Finding the biaxial strain in the (010) plane that gives Fe3NiB4 (Pm) the wanted volume per atom

To find out at which biaxial strain in the (010) plane the volume per atom of Fe3NiB4 (Pm) equals 8.20 Å³ within 0.01 Å³, a series of PBE runs was made in GPAW. Runs exist for 0, +0.8, +1.6 and +2.4 % and for no other settings.

A first calculation at 0 % comes out at 7.99 Å³. So far the result is too low. We know that stretching a crystal usually gives it more volume, so the search moves to +0.8 %. That run gives 8.06 Å³.

Drawing a straight line through the last two results puts the target near +2.40 %. The nearest setting we can use is +2.4 %, with a result of 8.20 Å³. This is close enough to the target of 8.20 Å³, and the search ends after three runs.